The goal is a band gap of 2.29 eV for CaCrO4 (I4_1/amd), within 0.01 eV. We vary the biaxial strain in the (001) plane and calculate each setting with revPBE in SIESTA. We can run the calculations only at -1.5, -0.75, 0, +0.75 and +1.5 %.

We start at 0 % and get 2.33 eV. This is too high, and one run does not show which way to go, so we try -0.75 % next. It gives 2.31 eV. A straight line through the last two runs reaches the target at about -1.50 %. The nearest available setting is -1.5 %, which gives 2.29 eV. The result falls within the tolerance, and we stop after three runs.

The table below lists every run described above, in the order we made them.

| strain (%) | band gap (eV) |
|---|---|
| 0 | 2.33 |
| -0.75 | 2.31 |
| -1.5 | 2.29 |